Determining the share of Ba replaced by Sr that yields a target mean nearest-neighbour distance in BaO2 (I4/mmm)

Calculations with PBEsol in Quantum ESPRESSO are used to find the share of Ba replaced by Sr at which the mean nearest-neighbour distance of BaO2 (I4/mmm) matches 1.849 Å, with a tolerance of 0.001 Å. Runs were possible at 25, 50, 75 and 100 % only, and the discussion below is confined to these settings.

At 25 %, the initial calculation yields a value of 1.867 Å.
With the initial run placed at the end of the range and its result lying above the target, every remaining candidate setting lies on a single side. Of these, 50 % is taken next, and it gives 1.862 Å.
The last step moved the value in the right direction but not far enough. The next calculation is therefore made further on, at 100 %, and gives 1.849 Å.
The deviation from the target is within the tolerance. The search is accordingly complete after three runs.